Which of 11 crystals of space group P-3m1 that contain oxygen has a density of 3.943 g/cm³, within 0.100 g/cm³? We calculate the density one candidate at a time with AM05 in SIESTA 5.4.2.

The following table gives the mean atomic mass, known in advance, for each candidate.

| candidate | mean atomic mass (u) |
|---|---|
| Sb2O3 | 58.3 |
| As2O3 | 39.6 |
| Ba3SrTa2O9 | 67.0 |
| BaSr2Nb3O9 | 49.0 |
| ScAu2BiO4 | 89.0 |
| Cr2MoO9 | 28.7 |
| Li2AlRhO4 | 26.0 |
| BaSr2Zr3O9 | 48.7 |
| RbNaSeO4 | 35.9 |
| Li2InRhO4 | 37.0 |
| Mg4ZnHgO6 | 38.3 |

The choice of candidates follows earlier results for crystals of space group P-3m1 that contain oxygen, in which those with a higher mean atomic mass mostly show a higher density. We begin with As2O3 and obtain a density of 5.599 g/cm³. We need a lower result, so we take Li2AlRhO4, with a lower mean atomic mass of 26.0 u. The calculation gives 3.968 g/cm³. This crystal meets the target of 3.943 g/cm³, so the search ends after two runs.